At which share of In replaced by Al does the lattice parameter b of InAgSe2 (I-42d) come to 8.352 Å, within 0.010 Å? The question is addressed by calculations with PBEsol, carried out in VASP 6.6.1. Calculations are available only at 0, 25, 50, 75 and 100 %, so the question can be answered only for these settings.

For the first run, at 50 %, the value obtained is 8.468 Å. This is above the target, and a single run does not show in which direction to move, so a second run is made at 0 %. It gives 8.583 Å. The last step went the wrong way, so the next run is made on the other side, at 100 %. The result is 8.357 Å. With this value inside the tolerance, no further runs are needed.